Which of 10 crystals of space group I-4m2 has a minimum direct gap of 0.719 eV, within 0.100 eV? To find out, we calculate the minimum direct gap with HSE06 in VASP 6.6.1, one candidate at a time. Before these calculations, the structures had been relaxed with another method, PBEsol. We do not need to calculate the mean atomic mass, because it is already known for all candidates, and the table lists it.

```
candidate   mean atomic mass (u)
HfTiSiGeO8                 37.92
Al2InSb2As                 81.20
MgScS2I                    52.06
HfTiSi2O8                  34.21
MgScTe2I                   90.27
TiSi2C3                    23.34
MgScSe2I                   70.82
Hg7Se2S5                  123.03
Mg3Be2Se4S                 43.89
Sc2GeTe4                   96.13
```

For crystals of space group I-4m2, earlier results show that the mean atomic mass and the minimum direct gap mostly move in opposite directions, so that a higher mean atomic mass goes with a smaller minimum direct gap. We used this trend to pick the next candidate.

Our first choice is Al2InSb2As, with a calculated minimum direct gap of 1.149 eV.

That lies above the target, so we move to MgScTe2I, which has a higher mean atomic mass of 90.27 u. The calculation gives 1.652 eV.

Against the rule of thumb, MgScTe2I takes us further from the target. The mean atomic mass is clearly not the whole story, but the search goes on. Since we are above the target, we look for a higher mean atomic mass. For Hg7Se2S5 it is 123.03 u, and the result is 0.202 eV.

Since we are below the target, we look for a lower mean atomic mass. For Sc2GeTe4 it is 96.13 u, and the result is 0.717 eV.

That matches the target of 0.719 eV, and so this crystal is the one sought. The search took four runs in total.